Among 10 crystals that contain calcium, one is sought whose density lies within 0.300 g/cm³ of 6.683 g/cm³. Candidates are calculated one after the other, using PET-MAD-S 1.6 in UPET 0.3.1. Known values of mean atomic mass for the candidates:

| candidate | structure | mean atomic mass (u) |
|---|---|---|
| CaCl2 | Pnma | 37 |
| CaHg5 | F-43m | 174 |
| SrCaZrTiO6 | F-43m | 36 |
| CaNi2P2 | I4/mmm | 44 |
| CaHfO3 | cubic perovskite | 53 |
| CaMg3 | Fm-3m | 28 |
| CaBi3 | Cu3Au type | 167 |
| CaCu5 | F-43m | 60 |
| CaZnF4 | P4/mmm | 30 |
| CaZnF4 | Cmmm | 30 |

Earlier results for crystals that contain calcium show that a higher mean atomic mass mostly goes with a higher density. This guides the choice of candidates. The first candidate is CaMg3. Its density comes out at 1.795 g/cm³. Too low. CaBi3 is chosen next for its higher mean atomic mass of 167 u. The result is 9.040 g/cm³. The result is above the target. The next candidate should have a lower mean atomic mass. CaCu5, at 60 u, gives 6.929 g/cm³. The search ends with this crystal, after three runs. Its result is within the tolerance.